At which biaxial strain in the (001) plane does the density of BaSrZr2O6 (Cmcm) come to 5.74 g/cm³ within 0.01 g/cm³? This was determined from a series of r2SCAN calculations performed with VASP. Runs are available at -1.6, -0.8, 0, +0.8 and +1.6 % and at no other settings.

We began at 0 %, which yields 5.79 g/cm³. Given that stretching a crystal usually lowers its density, and that the value found so far is too high, the search continues at +0.8 %. The result there is 5.73 g/cm³. This lies within the tolerance, and the search ends here. Interpolation between the calculated points suggests that exactly 5.74 g/cm³ corresponds to approximately +0.667 %.